The aim was to find the volume per atom that brings the pressure of Au (diamond) to 2.1 GPa, within 0.4 GPa. I calculated it with BLYP in VASP. Calculations are possible at 28.867, 30.122, 32.632 and 35.142 Å³ only, and at no other setting.

My first run was at 32.632 Å³, and the result is −1.3 GPa. So far the value is too low. Since a smaller volume means a higher pressure, I moved to 30.122 Å³, which gives 2.2 GPa. That result lies close enough to the target of 2.1 GPa, and the search stops after two runs. Interpolated between the runs, the value of exactly 2.1 GPa lies at about 30.19 Å³.